This search looks for a band gap of 5.197 eV, within 0.200 eV, among 9 crystals that contain arsenic, calculating one candidate at a time with HSE06@PBE in GPAW. Structures come from a prior relaxation with PBE.

Each candidate's mean atomic mass is known in advance and listed below.

| candidate | structure | mean atomic mass (u) |
|---|---|---|
| Na2AuAs | Cmcm | 79 |
| Hg2As3I | C2/c | 125 |
| Al2Ga3As3P2 | Imm2 | 55 |
| BaCaYAsO6 | F-43m | 44 |
| Al2In2AsP3 | Cmm2 | 56 |
| Al3BAs2P2 | Pmm2 | 38 |
| AuAsO4 | C2/c | 56 |
| Nb2AsPO10 | P-4m2 | 32 |
| Li2Pt4BiAsO8 | P4mm | 75 |

Earlier results for crystals that contain arsenic show that a higher mean atomic mass mostly goes with a smaller band gap. This guides the choice. Candidate one is Hg2As3I, at 1.192 eV. Since the result lies below the target, Al2In2AsP3 comes next, with a lower mean atomic mass of 56 u. Its value is 1.871 eV. The value falls short of the target, which points to a lower mean atomic mass. Nb2AsPO10, with 32 u, gives 5.244 eV. The search ends here. This crystal meets the target of 5.197 eV.